At what share of Sb replaced by As does the lattice parameter b of GaAlSb2 (Cm) reach 4.1505 Å, within 0.0200 Å? Calculations with SevenNet-0+D3(BJ) in SevenNet were used to find out. Bear in mind that we can only look at 0, 25, 50, 75 and 100 %, since those are the settings for which runs can be done here.

The first run, at 75 %, gives 4.0632 Å.

Too low so far, and one point is not enough to choose a direction. The second run, at 50 %, gives 4.1447 Å. That is close enough to the target of 4.1505 Å, and the search ends.